# Finding the strain along [010] under uniaxial stress at which LaHfNO2 (I2_12_12_1) reaches a given minimum direct gap

We seek the strain along [010] under uniaxial stress at which LaHfNO2 (I2_12_12_1) has a minimum direct gap of 3.11 eV, to within 0.01 eV. The minimum direct gap is calculated with r2SCAN using VASP. Consider only -2, -1, 0, +1 and +2 %, since runs at any other setting are not possible here.

A first calculation at -2 % gives 3.05 eV. At the outermost setting the value is too low. The remaining candidates all lie on one side, and the next is -1 %. This run gives 3.08 eV. Drawing a straight line through the last two results puts the target near 0.0 %. The closest setting available is 0 %. It gives 3.11 eV. The value is accepted. In total, three runs were made.